## Tuning the density of SiSn (zinc blende) by strain along [111] under uniaxial stress

At which strain along [111] under uniaxial stress does the density of SiSn (zinc blende) reach 4.33 g/cm³, within 0.01 g/cm³? Calculations with PBE in VASP answer this. Calculations can be run at -1, 0, +1 and +2 % only.

At 0 % the result is 4.36 g/cm³. The current value is too high. It is known that stretching a crystal usually lowers its density. The next setting is therefore +2 %, giving 4.31 g/cm³. By a straight line through the last two runs, the target lies near +1.2 %. At +1 %, the nearest available setting, the result is 4.33 g/cm³. This meets the target within the tolerance. The search ends after three runs.